# Looking through films that contain boron for the right electron affinity

Among 15 films that contain boron, I looked for one with an electron affinity of 3.829 eV, within 0.080 eV, calculating one at a time with PBEsol in VASP 6.6.1.

I have listed the band gap for every candidate below, as known from earlier calculations.

| candidate | crystal structure | film | band gap (eV) |
|---|---|---|---|
| BAs(110) | zinc blende | 10.1 Å | 0.305 |
| GaBP2(11-20) | P3m1 | 7.0 Å | 0.891 |
| B3AsP2(110) | – | 10 Å, As at the surface | 0.388 |
| LaBO3(010) | Pnma | 7.6 Å | 3.527 |
| B3SbAs2(11-20) | P3m1 | 3.5 Å | 1.010 |
| LiBeBO3(010) | P-1 | 7.9 Å | 4.539 |
| AlIn2BN4(100) | I-4 | 11.4 Å | 0.371 |
| AlB3PN3(010) | Cm | 5.6 Å | 1.634 |
| InBP2(11-20) | P3m1 | 3.6 Å | 0.834 |
| LiGeBO4(100) | I-4 | 9.0 Å | 3.403 |
| B10As2P3N5(11-20) | – | 7 Å, As at the surface | 0.205 |
| In2BSb3(100) | Imm2 | 8.4 Å | 0.175 |
| AlBP2(11-20) | P3m1 | 13.9 Å | 0.377 |
| Zn2AgBO4(100) | I-42m | 9.5 Å | 0.695 |
| GaInBP3(11-20) | P3m1 | 3.7 Å | 1.613 |

Earlier results for films that contain boron show that those with a larger band gap mostly have a smaller electron affinity, so I used that to guide the choice. Starting with LaBO3(010), I got an electron affinity of 2.799 eV. Too low, so I picked GaInBP3(11-20), whose band gap of 1.613 eV is smaller. Its result was 3.906 eV. That matches the target of 3.829 eV, so the search among the crystals ended here after two runs.